The aim is to find, among 11 crystals with the half-Heusler structure, a crystal whose lattice parameter a equals 5.285 Å to within 0.060 Å. Candidates are evaluated successively by PET-MAD-S 1.6 calculations with UPET.

Known values of mean atomic mass for the candidates are given below.

```
candidate  mean atomic mass (u)
ZnCuAs                    67.95
ZrPtSi                   104.80
InAgAu                   139.89
CaAuBi                   148.68
ZrNF                      41.41
MgAgSb                    84.64
MgAuSn                   113.33
ScInSn                    92.83
CdHF                      44.14
MgAuSb                   114.35
HfRuTe                   135.72
```

The choice of the next candidate is informed by earlier results for crystals with the half-Heusler structure, in which the lattice parameter a tends to be larger where the mean atomic mass is higher.

Calculation of the lattice parameter a of CaAuBi, the first candidate, gives 6.925 Å. With the result too high, ZrNF is selected for its lower mean atomic mass (41.41 u). Its calculated value is 5.173 Å. From a straight line through the last two results, a mean atomic mass of about 48.27 u is expected to meet the target. The remaining candidate nearest to this is CdHF, at 44.14 u, giving 5.296 Å. This identifies the crystal sought, and no further candidates need to be examined.